Goal: among 12 crystals that contain scandium, find one whose volume per atom is 11.94 Å³ within 0.80 Å³. Method: PET-MAD-S 1.6 calculations in UPET, one candidate after another.

For every candidate, the mean atomic mass is already known. It is listed in the table below.

| candidate | mean atomic mass (u) |
|---|---|
| Sc2AlGaN4 (P4mm) | 30 |
| Sc3AlIn3N7 (Cm) | 43 |
| Sc2Ge2Te5 (Cm) | 97 |
| Sc3AlN4 (R-3m) | 27 |
| ScAl2GaSb4 (Cm) | 82 |
| ScTlF4 (P4/mmm) | 54 |
| YSc2N3 (Immm) | 37 |
| ScGa2InN4 (R-3m) | 44 |
| ScAlO3 (Pnma) | 24 |
| Sc2AlGaN4 (I4/mmm) | 30 |
| ScInN2 (I-42d) | 47 |
| BaSr2Sc2S6 (I4mm) | 54 |

To decide which candidate to try, we use what is known about crystals that contain scandium. Earlier results show that those with a higher mean atomic mass mostly have a larger volume per atom.

Candidate 1 is ScAlO3, with a calculated volume per atom of 9.30 Å³. To raise the result, we choose a higher mean atomic mass. The candidate Sc2AlGaN4 (P4mm) (30 u) gives 10.15 Å³. Linear estimate: a mean atomic mass of about 43 u. Nearest candidate left: Sc3AlIn3N7, with 43 u. Result: 11.43 Å³. The value is within the tolerance. This crystal is therefore the one sought, and the search ends after three runs.